Band gap of crystals that contain zinc: search for a set value

Task: among 12 crystals that contain zinc, find one with a band gap of 5.0 eV (tolerance 0.1 eV). Method: HSE03, in VASP, one candidate per run. The geometries used here come from a relaxation with PBEsol.

Each candidate, with its mean atomic mass, which is already known:

| candidate | structure | mean atomic mass (u) |
|---|---|---|
| ZnGeAs2 | I-42d | 71.96 |
| HgZnTe2 | P-4m2 | 130.29 |
| Mg5ZnO6 | P-3m1 | 23.57 |
| HfZnCdSnO6 | R3 | 57.10 |
| MgZnCd4O6 | Cm | 52.94 |
| Zn2CdHgP2Br2 | Pmm2 | 83.19 |
| ZnIn2Se4 | I-4 | 87.27 |
| ZnCdHgTe3 | P3m1 | 126.86 |
| CaZnSe2 | P3m1 | 65.85 |
| ZnSiN2 | R3m | 30.37 |
| Zn2SeS | P-4m2 | 60.45 |
| ZnCdP4 | F222 | 50.28 |

Trend for crystals that contain zinc from earlier results: higher mean atomic mass, mostly smaller band gap. The candidates are chosen accordingly.

Starting with HgZnTe2, the band gap comes out as 0.8 eV. Below the target, so the choice moves to a lower mean atomic mass. Mg5ZnO6 (23.57 u) gives 5.0 eV. This meets the target of 5.0 eV, so the search ends with this crystal.